The question to be answered is at which biaxial strain in the (0001) plane the band gap of Al2O3 (R-3c) reaches 8.58 eV, within 0.04 eV. It is answered by calculations with G0W0@PBE in VASP. The calculations were performed on structures previously relaxed with PBEsol. The settings at which a calculation may be performed are restricted to -0.75, 0, +0.75 and +1.5 %.

A starting value of 9.06 eV is obtained at -0.75 %. The first run was made at the extreme setting, and the value obtained is too high. Only settings on one side remain, so 0 % is taken next. It gives 8.84 eV. Drawing a straight line through the two most recent results places the target at about +0.89 %. The calculation is carried out at +0.75 %, the setting closest to this, giving 8.57 eV. This value is accepted, as it lies within the tolerance of the target.